Search among crystals that contain phosphorus for a crystal with a specified maximum zone-centre phonon frequency without LO shift

To identify a crystal with a maximum zone-centre phonon frequency without LO shift of 901 cm⁻¹ (tolerance 10 cm⁻¹) among 12 crystals that contain phosphorus, PET-OMat-S calculations were run in UPET 0.3.1 for one candidate at a time.

For all candidates, the mean atomic mass had been determined previously. The values are listed below.

| candidate | structure | mean atomic mass (u) |
|---|---|---|
| Ga2BAsP2 | I-4m2 | 48 |
| Al2Ga4As5P | Cm | 62 |
| ScGaP | P-62m | 49 |
| Al2GaIn2P5 | C2 | 51 |
| AlGaSbP | Pm | 62 |
| B4AsP2N | Amm2 | 24 |
| Al2In3As2P3 | Cm | 64 |
| Hf3CoNi2P3 | Amm2 | 89 |
| In2AsP | P3m1 | 84 |
| CrFePd2P2 | P-62m | 64 |
| Si3P4 | P6_3 | 30 |
| NbCrW2P2 | P4mm | 96 |

Among crystals that contain phosphorus, earlier results showed that the maximum zone-centre phonon frequency without LO shift was mostly lower where the mean atomic mass was higher, and candidates were chosen accordingly.

Starting with Al2GaIn2P5, we obtained 420 cm⁻¹. Since the value fell short of the target, the next candidate had a lower mean atomic mass. This was Si3P4 (30 u), which gave 526 cm⁻¹. The result was too low, so a crystal with a lower mean atomic mass was chosen next: B4AsP2N, with a mean atomic mass of 24 u. It gave 906 cm⁻¹. This crystal met the requirement, and the search ended after three runs.